Which of 11 crystals that contain magnesium has an effective electron mass of 1.07 mₑ, within 0.04 mₑ? To find out, I calculated the effective electron mass for one candidate at a time. I used PBE in VASP.

For each candidate, the band gap is already known from earlier work. The table shows these values.

```
candidate            band gap (eV)
MgSc4ZnN4F4 (F-43m)            1.8
MgTe (wurtzite)                2.4
MgAl4CdS8 (F-43m)              2.5
MgWH2O5 (P-1)                  4.6
Mg2Zn2SeS3 (P3m1)              1.8
MgS (rock salt)                2.8
Mg2Cd3Hg3Se8 (P222)            0.4
Li2MgSb2O7 (I4/mmm)            0.9
Mg8TeSeS6 (Pm)                 2.0
BaMgC2O6 (R-3c)                4.5
MgPb4Se4S (I4mm)               0.7
```

Among crystals that contain magnesium, a larger band gap mostly goes with a larger effective electron mass. This is known from earlier results. It helps us choose the next candidate.

1. For the first run, I chose Mg8TeSeS6. Its calculated effective electron mass is 0.24 mₑ.
2. Since the value is too low, the search moves to a larger band gap. The next candidate is MgS, with 2.8 eV. It gives 0.34 mₑ.
3. The result falls short of the target. The next crystal needs a larger band gap. BaMgC2O6 fits this with 4.5 eV. Its result is 1.08 mₑ.

The target of 1.07 mₑ is met within the tolerance. The search over crystals took three runs.